At what pressure does ZrHf3O8 (Pmm2) reach a lattice parameter c of 5.181 Å, within 0.004 Å? To find out, I run calculations with MACE-MPA-0+D3(BJ) in MACE 0.3.16. Runs are possible only at the following settings: 0, 2, 4 and 6 GPa.

First run: at 0 GPa, the value is 5.211 Å. The value so far is too high. Since pressure usually shortens the lattice parameters, the next run moves to 2 GPa, which gives 5.183 Å. With this result inside the tolerance, the search is complete after two runs.